At which strain along [11-20] under uniaxial stress does the volume per atom of Ga2AsP (R3m) reach 21.639 Å³, within 0.007 Å³? This is answered with MACE-MPA-0+D3(BJ) calculations in MACE. The accessible settings are limited to 0, +0.5, +1 and +1.5 %, and no intermediate values can be run.

Starting at 0 %, the result is 21.505 Å³.

Physically, stretching a crystal usually gives it more volume. The value so far being too low, the next run uses +1 % and produces 21.598 Å³.

Next, a linear estimate through the last two runs gives about +1.44 %, so the run is made at +1.5 %, the nearest available. It gives 21.642 Å³.

The search is complete, since this value is within the tolerance.

Below, each run described above appears in the sequence in which it was performed.

```
strain (%)  volume per atom (Å³)
0                         21.505
1                         21.598
1.5                       21.642
```